**Dependence of the density of states near the Fermi level of CoS (NiAs type) on the thickness of a film with (10-10) faces**

At which thickness of a film with (10-10) faces does the density of states near the Fermi level of CoS (NiAs type) come to 0.827 states/eV per atom, within 0.010 states/eV per atom? I answered this with calculations using r2SCAN in the unnamed code. Only 5.7, 8.6, 11.4 and 14.3 Å can be used as settings.

Starting at 5.7 Å, I obtain 0.960 states/eV per atom.

First run: an extreme setting, and the value is too high. There is nothing further out in that direction, so the search moves the other way. 8.6 Å gives 0.822 states/eV per atom. This is within the tolerance of the target, so I stopped the search here.